Among 9 point defects in crystals that contain indium, we look for one with a maximum gap near the Fermi level of 0.856 eV, within 0.060 eV. The maximum gap near the Fermi level is calculated with r2SCAN in the unnamed code for one candidate after another. Earlier calculations have already provided the distance to the site's neighbours for all candidates. They are collected in the following table.

```
candidate	crystal structure	defect	mean distance to neighbours (Å)
Ga7InP8	I-4m2	As-doped, cell of 32 atoms	2.447
AlGaInSb3	Cm	Si-doped, cell of 36 atoms	2.515
LiInSe2	I4_1/amd	Te-doped, cell of 32 atoms	2.929
La2ScInO6	P2_1/c	Pb-doped, cell of 40 atoms	2.286
InAgS2	I-42d	Pb-doped, cell of 32 atoms	2.687
KInP2S7	C2	Ge-doped, cell of 33 atoms	2.222
InSb	zinc blende	Mo-doped, cell of 32 atoms	2.657
GaIn2AsP2	Cm	Cd-doped, cell of 36 atoms	2.567
InP	zinc blende	Be-doped, cell of 32 atoms	2.241
```

A useful guide comes from earlier results for point defects in crystals that contain indium. Those with a larger distance to the site's neighbours mostly have a smaller maximum gap near the Fermi level, so we pick candidates with this in mind.

We begin with Pb-doped InAgS2, for which the calculation gives 0.629 eV. The result is below the target. We therefore try Cd-doped GaIn2AsP2, with a smaller distance to the site's neighbours of 2.567 Å, and obtain 0.816 eV. This is the crystal we were looking for, and the search ends here after two runs.